To find the biaxial strain in the (001) plane that brings the density of PdPtSi2 (Pmn2_1) to 10.30 g/cm³ (within 0.02 g/cm³), I ran a series of LDA calculations with VASP 6.6.1. For this one, runs can be done at -3, -2, -1 and 0 % and nowhere in between.

Starting at 0 %, the run gives 10.20 g/cm³.

At this point the result is too low. The physics helps here: stretching a crystal usually lowers its density. So -2 % is the sensible next step, and it returns 10.41 g/cm³.

A straight line through the last two runs reaches the target at about -1.0 %. The nearest available setting is -1 %, which gives 10.30 g/cm³.

The result is within the tolerance around the target, which ends the search after three runs.